Search over share of In replaced by Sn for a prescribed distance to the site's neighbours of In2SbP (P-4m2)

Using SIESTA 5.4.2 with PBE, we determined which share of In replaced by Sn brings the distance to the site's neighbours of In2SbP (P-4m2) to 2.767 Å, allowing a deviation of 0.003 Å. Runs are available at 0, 6.25, 12.5 and 25 % and at no other settings.

The initial setting of 0 % results in 2.743 Å. Since the first run was made at an extreme setting and the value obtained was too low, the remaining settings all lie on one side. Of these, 12.5 % is the next, and it gives 2.792 Å. A linear estimate based on the last two points places the target near 6.1 %. We therefore ran at 6.25 %, the closest setting available, and obtained 2.766 Å. As this falls within the tolerance, the search stops, having taken three runs in total.